## Finding the biaxial strain in the (0001) plane that gives WMoSe4 (P-6m2) a wanted minimum direct gap

We want the minimum direct gap of WMoSe4 (P-6m2) to be 1.50 eV, within 0.02 eV, and vary the biaxial strain in the (0001) plane to get there. The calculations use PBEsol in FLEUR MaX-R8.1. The crystal structures were relaxed beforehand with PBE+D3(BJ), a different method from the one used for these values. Only the following settings can be run: -1.6, -0.8, 0, +0.8 and +1.6 %.

At 0 % the result is 1.34 eV. The value is below the target. With a single point the direction is not yet known, so we try +0.8 % next and get 1.26 eV. The linear estimate from the last two runs is about -1.60 %. The nearest setting that can be used is -1.6 %. It gives 1.51 eV. Since this lies within the tolerance, the setting is accepted and the search ends.